**Finding the share of Sn replaced by Pb that gives Si3Ge8Sn3 (Cm) its target lattice parameter a**

For Si3Ge8Sn3 (Cm), we are looking for the share of Sn replaced by Pb that gives a lattice parameter a of 14.031 Å within 0.010 Å. Each run is a PBE calculation in SIESTA. Runs are only possible at 0, 33.3, 66.7 and 100 %.

First up is the run at 100 %, which gives 14.078 Å.

A value that is too high from the very end of the range narrows things down to one side. Our next run therefore used 33.3 %, and it returned 13.961 Å.

A straight line through the last two runs reaches the target at about 73 %. The nearest setting we can use is 66.7 %, which gives 14.035 Å.

This meets the target of 14.031 Å within the tolerance, and the search is finished.